### Candidates among sheets that contain silicon for a required density of states near the Fermi level

A density of states near the Fermi level of 0.36 states/eV per atom, within 0.01 states/eV per atom, was sought among 8 sheets that contain silicon by calculating one candidate at a time with LDA in CP2K.

The mean nearest-neighbour distance of each candidate, as known from earlier calculations, is listed in the following table.

```
candidate          form  mean nearest-neighbour distance (Å)
SiTe2          5 layers                               2.6995
MgSiS3     single layer                               2.3526
ZnSiS3     single layer                               2.2839
ZnSiTe3    single layer                               2.6843
CdSiS3     single layer                               2.3973
ZnSiSe3    single layer                               2.4399
SiSnTe2S2  single layer                               2.4824
MnSiS3     single layer                               2.2849
```

Earlier results for sheets that contain silicon show that those with a larger mean nearest-neighbour distance mostly have a higher density of states near the Fermi level. This relation was used to guide the choice of candidates. For ZnSiSe3, the first candidate, the calculation gave 0.24 states/eV per atom. As the value fell short of the target, ZnSiTe3, whose mean nearest-neighbour distance is larger at 2.6843 Å, was calculated next and gave 0.36 states/eV per atom. This crystal is thus the one that was looked for, and no further candidates were calculated.